Which of 8 crystals that contain nickel has a net spin moment per atom of 1.43 μB, within 0.05 μB? The net spin moment per atom is calculated with LAK in VASP 6.6.1, one candidate at a time.

Previously calculated values of mean nearest-neighbour distance are as follows.

```
candidate             mean nearest-neighbour distance (Å)
FeNi3 (Cu3Au type)                                 2.5317
Fe3Ni2Pt (P4/mmm)                                  2.5728
MnNi2Pt (C2/m)                                     2.6229
NiO (rock salt)                                    2.1196
GaNi3 (Cu3Au type)                                 2.5464
Ni2Ru2SiGe (P4mm)                                  2.3921
Ba2NiMoO6 (Fm-3m)                                  2.1490
VNiSi (half-Heusler)                               2.3821
```

In earlier results for crystals that contain nickel, the net spin moment per atom is mostly larger when the mean nearest-neighbour distance is larger. This relation is used to select the next candidate. The calculation for FeNi3, chosen first, gives a net spin moment per atom of 1.37 μB. Too low. Moving to a larger mean nearest-neighbour distance, the next candidate is GaNi3 (2.5464 Å), with a result of 0.27 μB. For GaNi3, the result departed from the target, in contrast to the expected trend. This shows that the mean nearest-neighbour distance alone does not decide the result. The search continues. Since the value falls short of the target, a crystal with a larger mean nearest-neighbour distance is chosen next. This is MnNi2Pt, at 2.6229 Å, which gives 1.44 μB. This crystal therefore meets the criterion, and the search stops after three runs.